Goal: find among 11 crystals that contain zinc one with a band gap of 4.239 eV within 0.050 eV. Candidates are calculated one after another using PBEsol in VASP 6.6.1. The following table gives the mean nearest-neighbour distance of each candidate. All values come from earlier calculations.

| candidate | structure | mean nearest-neighbour distance (Å) |
|---|---|---|
| Zn5CdSe2S4 | P3m1 | 2.350 |
| Mg3ZnSeS3 | Amm2 | 2.561 |
| NaZn13 | Fm-3c | 2.595 |
| Zn2RhRu | Heusler | 2.581 |
| ZnCu2SiSe4 | I-42m | 2.351 |
| ZnCd3HgTe5 | P1 | 2.739 |
| ZnHgPbS3 | C2 | 2.484 |
| TiZnF6 | R-3 | 1.892 |
| ZrHfZn | I4mm | 2.872 |
| La2ZnPtGe2 | P-6m2 | 2.714 |
| ZnBePb2As4 | I-4 | 2.396 |

For crystals that contain zinc, earlier results link mean nearest-neighbour distance and band gap. A larger mean nearest-neighbour distance mostly means a smaller band gap. The next candidate is chosen on that basis. The first candidate is Zn2RhRu. Its band gap comes out as 0.000 eV. The result is below the target. TiZnF6 has a smaller mean nearest-neighbour distance (1.892 Å) and is tried next. It gives 4.244 eV. Done. TiZnF6, with 4.244 eV. Total: two runs.